Here, 9 crystals that contain gallium are candidates. One of them should have an effective electron mass of 0.24 mₑ, within 0.01 mₑ. The candidates are calculated one by one with PBEsol, using SIESTA. Relaxation of the structures was done beforehand, with PBE. The minimum direct gap of each candidate is known from earlier calculations. The values are listed below.

```json
[
  {"candidate": "Ga5As4P (I-4m2)", "minimum direct gap (eV)": 0.4},
  {"candidate": "Al3Ga3In2N8 (Pm)", "minimum direct gap (eV)": 1.0},
  {"candidate": "Al2Ga3P5 (I-4m2)", "minimum direct gap (eV)": 1.4},
  {"candidate": "Al5GaN6 (R3)", "minimum direct gap (eV)": 3.7},
  {"candidate": "Ga2SiO5 (Pnma)", "minimum direct gap (eV)": 3.0},
  {"candidate": "LuGaO3 (P6_3/mmc)", "minimum direct gap (eV)": 2.4},
  {"candidate": "GaIn3O6 (R3)", "minimum direct gap (eV)": 1.1},
  {"candidate": "AlGa2InO6 (Cm)", "minimum direct gap (eV)": 2.0},
  {"candidate": "ScGaSnO5 (P2/m)", "minimum direct gap (eV)": 1.9}
]
```

For crystals that contain gallium, earlier results indicate that minimum direct gap and effective electron mass mostly rise together. The candidates are chosen with this in mind.

The first candidate is Ga5As4P. Its effective electron mass comes out as 0.03 mₑ. Too low a value is found. Next comes LuGaO3, whose minimum direct gap is larger, at 2.4 eV. The result is 0.30 mₑ. The last two results are joined by a straight line. It meets the target near a minimum direct gap of 2.0 eV. So AlGa2InO6 is taken, at 2.0 eV, and gives 0.24 mₑ. This crystal meets the requirement. The search is finished after three runs.